For Co2NiPdPt2 (C2/m), which pressure gives a lattice parameter c of 5.2848 Å, within 0.0030 Å? Each run is a PBE calculation in SIESTA 5.4.2. Only the following settings are available: 0, 1.5, 3 and 6 GPa.

Start at 0 GPa. Result: 5.3122 Å.

Because pressure usually shortens the lattice parameters and the current value is too high, the next setting to try is 3 GPa. This yields 5.2834 Å. That meets the tolerance, and the search stops after two runs.